Which of 14 crystals of four elements has a shear modulus of 92 GPa, to within 3 GPa? The shear modulus is calculated with SevenNet-l3i5+D3(BJ) in SevenNet, one candidate at a time.

Earlier calculations have provided the volume per atom for every candidate. These are collected in the following table.

| candidate | volume per atom (Å³) |
|---|---|
| AlGa2InSb4 (Cm) | 29.9 |
| In6Te2Se3S (Cm) | 26.9 |
| KZr2AlO6 (Pmmm) | 14.7 |
| K4TaSbO6 (P3) | 17.1 |
| MgZnHgTe3 (C222_1) | 32.1 |
| Cd7HgSe2S6 (Cm) | 26.2 |
| LuNbSi2O8 (I-4m2) | 10.9 |
| Ge3SnSe4S4 (P1) | 25.6 |
| Bi5SbTe5Se4 (Cm) | 30.9 |
| Hf2SiSnO8 (Pc) | 11.2 |
| Zn2GePbP4 (I-4) | 21.8 |
| LaSc2AlO6 (R3) | 11.6 |
| ZnCdGe2O6 (R3) | 10.3 |
| Si4GeSnN8 (Pm) | 11.7 |

Earlier results for crystals of four elements show that those with a larger volume per atom mostly have a lower shear modulus. We use this to guide the choice.

1. Starting with MgZnHgTe3, the calculation gives 14 GPa.
2. Too low, so a smaller volume per atom is wanted. We take KZr2AlO6 (14.7 Å³), which yields 36 GPa.
3. The target has not been reached, and so the next choice is LuNbSi2O8, with a smaller volume per atom (10.9 Å³). This gives 92 GPa.

This crystal is therefore the one we wanted, found after three runs.